We look for the share of Pd replaced by Rh at which Pd8Mo (I4/mmm) has a Debye temperature of 334 K. A difference of 7 K is allowed. The runs use MACE-MPA-0 in MACE. The choice is limited to 12.5, 62.5, 87.5 and 100 %. A run at a setting in between is not possible.

At 62.5 %, the first run gives 401 K. The result is too high, and one run cannot tell us which way to move. At 100 % we get 477 K. Fit a straight line to the last two points. It predicts the target at about 29 %. So we try 12.5 %, which gives 335 K. That is within the tolerance, so the search stops here.